# Finding the biaxial strain in the (010) plane that gives SiGe4SnN8 (C2/m) a target density

At which biaxial strain in the (010) plane does the density of SiGe4SnN8 (C2/m) reach 6.30 g/cm³, within 0.02 g/cm³? Calculations with PBE in GPAW 26.7.0 answer this. Calculations are available only at the following settings: -1.2, 0, +1.2 and +2.4 %.

A first calculation at +1.2 % yields 6.08 g/cm³. The value so far is too low. Since stretching a crystal usually lowers its density, the next run moves to -1.2 %, which gives 6.31 g/cm³. That falls within the tolerance, which ends the search. It took two runs in total. Interpolating between the runs puts the exact value of 6.30 g/cm³ at about -1.10 %.